Runs with PW91 in SIESTA 5.4.2 are used to find a crystal with a maximum atomic spin moment of 2.98 μB, within 0.10 μB. There are 12 crystals that contain manganese to choose from, and they are calculated one at a time. Atomic positions and cells were relaxed beforehand with PBE. The density of states near the Fermi level of each candidate is known from earlier calculations. The table lists these values.

```
candidate,structure,DOS within 0.2 eV of the Fermi level (states/eV per atom)
TaMn,Cmmm,0.990
TiMnCo2,Heusler,0.466
MnGaNiSn,F-43m,0.417
MnNi2Sb,Heusler,0.578
MnInNiSn,F-43m,0.428
MnInNi2,Heusler,0.684
Mn2CoPd,P4/mmm,0.433
Mn6FeIrN2,Fm-3m,1.195
MnFeAs2O6,R3m,0.213
MnAlAu2,Heusler,0.398
La2MnCoSi2,P-4m2,0.897
MnFeCo2,P4/mmm,0.508
```

For crystals that contain manganese, earlier results link density of states near the Fermi level and maximum atomic spin moment. A higher value of one mostly comes with a lower value of the other. The choice of candidates follows this. MnInNiSn is calculated first. It gives 3.95 μB. The target is lower than this. A higher density of states near the Fermi level is needed. MnInNi2, with 0.684 states/eV per atom, yields 3.59 μB. A linear estimate from the last two results gives a density of states near the Fermi level of about 1.118 states/eV per atom. The closest remaining candidate is Mn6FeIrN2, with 1.195 states/eV per atom. Its result is 2.93 μB. The tolerance is met. The search ends after three runs.